Which pressure gives FeCo9 (P-6m2) the wanted lattice parameter a

The question was at which pressure the lattice parameter a of FeCo9 (P-6m2) reached 2.5046 Å, within 0.0010 Å. We answered it with EAM calculations in LAMMPS. The available settings were 0, 1.5, 3, 4.5 and 6 GPa. No others could be used.

First we tried 0 GPa. That gave 2.5129 Å. Pressure usually shortens the lattice parameters. The value so far was too high, so this fixed the side to search. We ran 1.5 GPa and obtained 2.5051 Å. That fell within the tolerance. No further run was needed.